**Determination of the biaxial strain in the (0001) plane at which InBPN (P3m1) attains a specified density**

At which biaxial strain in the (0001) plane does the density of InBPN (P3m1) come to 5.238 g/cm³, to within 0.010 g/cm³? This is answered here by PBEsol calculations using VASP. No settings other than -2.4, -1.6, -0.8 and 0 % are available for runs.

At 0 %, a value of 5.167 g/cm³ is obtained.
Because stretching a crystal usually lowers its density, a value that is too low indicates on which side the search should continue. Accordingly, -1.6 % is tried next, and 5.310 g/cm³ is obtained.
From a straight line through the two latest points, the target is expected at about -0.79 %. A run at -0.8 %, the nearest possible setting, gives 5.237 g/cm³.
The result agrees with the target, 5.238 g/cm³, to within the tolerance. The search is therefore stopped.

In the table below, each run is given in the order in which it was performed.

```
strain (%)  density (g/cm³)
0                     5.167
-1.6                  5.310
-0.8                  5.237
```